For CdCl2 (R-3m), we look for the biaxial strain in the (0001) plane that gives a strain normal to the plane of −0.740 % within 0.100 %. Each run is a calculation with r2SCAN+D3(BJ) in GPAW 26.7.0. Only the settings -1.5, -0.75, +0.75 and +1.5 % can be used in the calculations.

Starting at +1.5 %, the value comes out as −1.513 %.

Because the current value is too low and a crystal that is stretched in a plane usually gets thinner across it, the setting is moved accordingly. The run at +0.75 % gives −0.749 %. The result falls within the tolerance, and the search stops after two runs.